### Locating a prescribed density within a set of crystals of three elements

Out of 16 crystals of three elements, one is sought whose density equals 2.28 g/cm³ within 0.20 g/cm³. The density is computed candidate by candidate with PET-MAD-S 1.6+D3(BJ) in UPET. For each candidate the mean atomic mass is known in advance, as listed below.

```
candidate	structure	mean atomic mass (u)
Ta3SeI7	P6_3mc	137
MgSiO3	R-3	20
Al2SeS	P3m1	41
CsCdBr3	P6_3/mmc	97
HgIF	P-4m2	115
AlGa2As3	P3m1	65
Ca2HN	P-3m1	24
MoSnS4	I-4	57
Ga2InSb3	Cm	103
Rb2WO4	C2/m	60
Mg3ZnO4	P4/mmm	25
AlB7N8	Pmm2	13
BaMg2F6	P-3m1	33
Al4RuOs	C2/m	67
Al3InP4	R3m	40
In4Se3S	C2/m	91
```

Earlier work on crystals of three elements links the mean atomic mass to the density. Where the mean atomic mass is higher, the density is mostly higher as well. This guides the selection.

1. AlGa2As3 is calculated first. The result is 4.81 g/cm³.
2. The value exceeds the target, so the search moves to a lower mean atomic mass. The next candidate, AlB7N8, has 13 u. It yields 2.21 g/cm³.

With this result the sought crystal is found. The search is complete.